# Selection of crystals of space group P3m1 that contain lead with a given minimum optical phonon frequency

The aim is to find, among 9 crystals of space group P3m1 that contain lead, one with a minimum optical phonon frequency of 17.66 cm⁻¹ within 0.50 cm⁻¹. Candidates are calculated one after the other with SevenNet-l3i5 in SevenNet 0.13.0. The mean nearest-neighbour distance of each candidate, known from earlier calculations, is listed below.

```
candidate   mean nearest-neighbour distance (Å)
Si7PbC8                                    1.92
Si2SnPbC2                                  2.14
Si7Ge4PbC4                                 2.08
K2Pb2CS                                    2.76
HgPbTe2                                    2.96
Cd5PbSe3S3                                 2.63
Ge3Sn4Pb                                   2.71
CdPbTe2                                    2.95
Ni3PtSiPb                                  2.42
```

Since earlier results for crystals of space group P3m1 that contain lead mostly pair a larger mean nearest-neighbour distance with a lower minimum optical phonon frequency, the candidates are chosen accordingly.

1. Starting with HgPbTe2, the result is 12.96 cm⁻¹.
2. Below the target, the search moves to a smaller mean nearest-neighbour distance and takes K2Pb2CS (2.76 Å). This gives 22.95 cm⁻¹.
3. A straight line through the last two results puts the target at a mean nearest-neighbour distance of about 2.87 Å. Of the remaining candidates, CdPbTe2 comes nearest (2.95 Å) and gives 14.15 cm⁻¹.

The search produced no match. Its rule and the results obtained narrow the required mean nearest-neighbour distance to between 2.76 Å and 2.95 Å, and no candidate still untested lies in that range. Of the crystals computed, CdPbTe2 gave the closest value, 14.15 cm⁻¹.